Which of 10 crystals of space group Imm2 has a band gap of 0.344 eV, within 0.050 eV? The band gap is calculated for one candidate at a time with PBEsol in Quantum ESPRESSO. Structural relaxation was not part of these runs. It had been done before, with LDA. For every candidate, the mean atomic mass is known in advance:

\begin{tabular}{lr}
\hline
candidate & mean atomic mass (u) \\
\hline
In3AsP2 & 80.22 \\
In3As2P & 87.55 \\
TaNbSb2 & 129.34 \\
Ga3AsP2 & 57.67 \\
Cd3HgTe3S & 119.08 \\
TaNbP2 & 83.95 \\
Cr3MoN2 & 46.66 \\
ScAlGaN3 & 30.61 \\
Hf3MoN2 & 109.91 \\
Al3AsP2 & 36.30 \\
\hline
\end{tabular}

In earlier results for crystals of space group Imm2, those with a higher mean atomic mass mostly had a smaller band gap. This trend is used to decide which candidate to try next.

Candidate 1 is Hf3MoN2, giving 0.000 eV. Since the value is too low, the next crystal should have a lower mean atomic mass. The choice is TaNbP2, at 83.95 u, and it yields 0.000 eV. Because the last result falls short of the target, Ga3AsP2 is taken next for its lower mean atomic mass of 57.67 u. Its result is 1.292 eV. The straight line through the two latest results reaches the target at a mean atomic mass near 76.95 u, so In3AsP2, at 80.22 u the nearest remaining choice, is calculated next. It gives 0.321 eV. This value satisfies the tolerance, and the search among the crystals stops with this one.